For Li3TlTe3 (Pm-3m), we look for the share of Li replaced by Na at which the volume per atom comes to 35.6 Å³ within 0.3 Å³. All runs use MACE-MPA-0 and are done in MACE. Runs can be done at 0, 33.3, 66.7 and 100 %, but not at any setting in between or beyond.

Our starting point is 100 %, which gives 36.5 Å³.

The first run used the setting at one end of the range, and its value came out too high. That leaves only settings on one side, so the next run uses 66.7 %. It gives 35.0 Å³. None of the available settings works. The target of 35.6 Å³ falls between the results for the neighbours 66.7 % and 100 %, and both miss by more than the tolerance. Of the two, 66.7 % comes closest with 35.0 Å³. A straight line between the results suggests about 80 %.